The in-plane stress of CuPt (R-3m) is to be brought to -2.184 GPa, within 0.400 GPa, by adjusting the biaxial strain in the (0001) plane. All runs use r2SCAN in GPAW. Only the settings -1, -0.5, +0.5 and +1 % are accessible to the calculations.

The search begins at -1 %, which gives -3.967 GPa.

At this stage the result is too low. It is known that more stretching needs more tensile stress. The search therefore moves to -0.5 %, where the value is -1.918 GPa.

This meets the target within the tolerance. The search concludes after two runs.

An interpolation between the runs places the exact value of -2.184 GPa at approximately -0.565 %.